Selecting one of the bromine-doped crystals that contain selenium by its change in volume per atom

I want to find which of the 13 bromine-doped crystals that contain selenium reaches a change in volume per atom of −0.679 %, within 0.070 %. To answer this I calculate one candidate at a time with rev-vdW-DF2 in VASP 6.6.1. From earlier calculations I already have the distance to the site's neighbours of every candidate. They are listed here.

| candidate | crystal structure | defect | mean distance to neighbours (Å) |
|---|---|---|---|
| WMo2Se2S4 | P3m1 | Br-doped, cell of 36 atoms | 2.632 |
| Sb2Te2Se | P-1 | Br-doped, cell of 30 atoms | 3.185 |
| GaInSe2 | P3m1 | Br-doped, cell of 32 atoms | 2.824 |
| HfReSe2S2 | P-6m2 | Br-doped, +2.4% biaxial strain in the (0001) plane, cell of 24 atoms | 2.771 |
| Zr2Se3S | P3m1 | Br-doped, cell of 24 atoms | 2.804 |
| WSeS | P-3m1 | Br-doped, cell of 24 atoms | 2.656 |
| SiSe2 | Ibam | Br-doped, cell of 36 atoms | 2.519 |
| Mo2Te3Se | Pmm2 | Br-doped, cell of 24 atoms | 2.612 |
| TaWTe2Se2 | P3m1 | Br-doped, +2% biaxial strain in the (0001) plane, cell of 24 atoms | 2.760 |
| PtSn2Se2S4 | P-3m1 | Br-doped, cell of 36 atoms | 2.884 |
| WMo3Te6Se2 | P3m1 | Br-doped, cell of 36 atoms | 2.698 |
| ZrHf2Se3S3 | P3m1 | Br-doped, cell of 36 atoms | 2.795 |
| HfSnSe4 | P-3m1 | Br-doped, cell of 24 atoms | 2.918 |

Earlier results for bromine-doped crystals that contain selenium show that those with a larger distance to the site's neighbours mostly have a larger change in volume per atom. I used this to guide the choice. First run: Br-doped HfSnSe4, giving 1.326 %. The value lies above the target, which points to a smaller distance to the site's neighbours. The next candidate is Br-doped Mo2Te3Se, with 2.612 Å, and it yields −0.689 %. The result meets the target value −0.679 %, so this is the crystal I was looking for.